This entry documents a search among 13 films with (010) faces for an ionisation energy of 6.436 eV (tolerance 0.100 eV), evaluating candidates individually with r2SCAN in VASP 6.6.1.

The table below lists, for each candidate, the band gap obtained in earlier calculations.

```
candidate	crystal structure	film	band gap (eV)
Cd4TeSeS2(010)	Cm	10.7 Å	1.79
MgZn2CdS4(010)	Cm	7.8 Å	3.03
YSc2AlInN5(010)	Imm2	9.2 Å	1.34
Ga4InP5(010)	Cm	3.9 Å	2.16
ScTaO4(010)	P2/c	11.3 Å	4.51
GaIn3P4(010)	Cm	8.1 Å	1.96
AlIn2Sb3(010)	Imm2	20.3 Å	0.95
Al2Ga2AsP3(010)	Cm	7.9 Å	1.58
LaTaO4(010)	P2/c	5.7 Å	4.90
Al4As3P(010)	Cm	4.0 Å	2.40
Y2O3(010)	Pccn	6.1 Å	3.21
Mg5ZnO6(010)	Cmmm	6.3 Å	2.87
Mg2ZnHgO4(010)	Amm2	15.9 Å	0.77
```

In earlier results for films with (010) faces, the ionisation energy was mostly higher when the band gap was larger. This tendency is used to select among the candidates.

For Cd4TeSeS2(010), the first crystal calculated, the ionisation energy is 5.881 eV. Too low, so the search moves to a larger band gap. Al4As3P(010), with 2.40 eV, gives 6.009 eV. On a straight line through the last two points, the target corresponds to a band gap of approximately 4.43 eV. The nearest remaining crystal, ScTaO4(010) (4.51 eV), gives 7.291 eV. A straight line through the last two results puts the target at a band gap of about 3.10 eV. Of the remaining candidates, MgZn2CdS4(010) comes nearest (3.03 eV) and gives 6.486 eV. This value lies within the tolerance, which identifies the crystal sought. The search stops after four runs.